The task: find, among 9 crystals that contain boron, a crystal whose effective electron mass comes within 0.01 mₑ of 0.34 mₑ. SIESTA 5.4.2 computes one candidate after the other with LDA.

Earlier work has calculated the minimum direct gap for all candidates. The table lists them.

```
candidate         minimum direct gap (eV)
ScInBN3 (P3m1)                        1.5
LiMgBO3 (C2/c)                        4.9
In3BN4 (Cmc2_1)                       0.5
BN (R3m)                              4.5
SrSc2B2O7 (R32)                       4.6
LiGeBSe4 (I-4)                        2.0
BSbO4 (I4_1/amd)                      1.1
Sc3AlB2N6 (Cm)                        1.7
BP (wurtzite)                         2.8
```

Among crystals that contain boron, a larger minimum direct gap mostly goes with a larger effective electron mass, according to earlier results. The search uses this to pick its next candidate. The first candidate is LiMgBO3, and its effective electron mass comes out at 0.54 mₑ. Since the value lies above the target, we choose BN for its smaller minimum direct gap, 4.5 eV. Its result is 0.48 mₑ. That is too high, so we pick a crystal with a smaller minimum direct gap: BP, with 2.8 eV. It gives 0.34 mₑ. This crystal fits the target, and the search finishes after three runs.